The task here is to find the biaxial strain in the (100) plane at which the mean nearest-neighbour distance of Al2GaN3 (C222) comes to 1.9121 Å, within 0.0009 Å. We answer it by calculation with r2SCAN in VASP 6.6.1. Only a discrete set of settings can be examined here, namely 0, +1, +2 and +3 %.

At 0 %, the starting point, the result is 1.8997 Å.

The value so far is too low. Since stretching a crystal usually moves its atoms apart, the next setting lies on the side that corrects this, and it is +2 %. It gives 1.9117 Å. This is close enough to the target, and no further run is needed.